Target effective electron mass: a search through crystals that contain scandium

Among 8 crystals that contain scandium, one with an effective electron mass of 1.942 mₑ is sought. The tolerance is 0.060 mₑ. Calculations use vdW-DF in SIESTA and cover one candidate per run. The crystal structures had been relaxed with r2SCAN before these calculations. Input data: the minimum direct gap of each candidate, from earlier calculations.

| candidate | minimum direct gap (eV) |
|---|---|
| ScInO3 (R32) | 3.319 |
| Sc3AlInN5 (Imm2) | 1.129 |
| ScCu3Se3 (R-3) | 0.936 |
| Sc5GaN6 (C2/m) | 0.582 |
| Sc3GaO6 (R3) | 4.423 |
| ScInO3 (R3c) | 3.006 |
| ScInN2 (P4/nmm) | 0.708 |
| LaScAl2O6 (Imm2) | 3.693 |

Among crystals that contain scandium, a larger minimum direct gap mostly goes with a larger effective electron mass. Earlier results show this. The search uses it as a guide.

The first calculation is for ScInO3 (R3c). The result is 0.416 mₑ.

The last result is too low. A crystal with a larger minimum direct gap is next. This is LaScAl2O6, with a minimum direct gap of 3.693 eV. It gives 1.753 mₑ.

The value lies below the target. So the next candidate should have a larger minimum direct gap. Sc3GaO6 is chosen, at 4.423 eV. Its result is 1.905 mₑ.

The condition is fulfilled by this crystal. No further candidates are examined.